**Picking a crystal by its ionisation energy from among films with (0001) faces**

The task: find among 12 films with (0001) faces one whose ionisation energy is 9.2 eV, within 0.1 eV. I worked through the candidates one at a time with PBE+D3(BJ) in VASP 6.6.1. I used crystal structures that had already been relaxed with PBEsol.

Before choosing, it helps to look at the band gap of the candidates, which earlier calculations have already supplied. The table below gathers them.

```
candidate,crystal structure,film,band gap (eV)
MgSnO3(0001),R-3,9.4 Å,3.1
Si15P2N18(0001),–,"7 Å, P at the surface",1.5
SnO2(0001),P3_221,10.4 Å,1.8
SiO2(0001),P3_221,5.4 Å,3.6
Sn3N4(0001),P6_3/m,6.9 Å,0.2
Bi2O3(0001),R-3c,4.6 Å,1.9
Al2O3(0001),R-3c,8.7 Å,4.8
Si15Sb2N18(0001),–,"7 Å, Sb at the surface",1.5
CO2(0001),P3_121,6.1 Å,5.1
Si3N4(0001),–,"7 Å, N at the surface",1.9
GeO2(0001),P3_221,7.6 Å,2.7
Si15As2N18(0001),–,"7 Å, As at the surface",1.1
```

Earlier results for films with (0001) faces show that those with a larger band gap mostly have a higher ionisation energy, and I used this to guide my choice.

I began with Al2O3(0001) and got 6.7 eV. That is too low, so next comes a crystal with a larger band gap: CO2(0001), with 5.1 eV. It gives 9.2 eV. That meets the target of 9.2 eV, so this crystal is the one.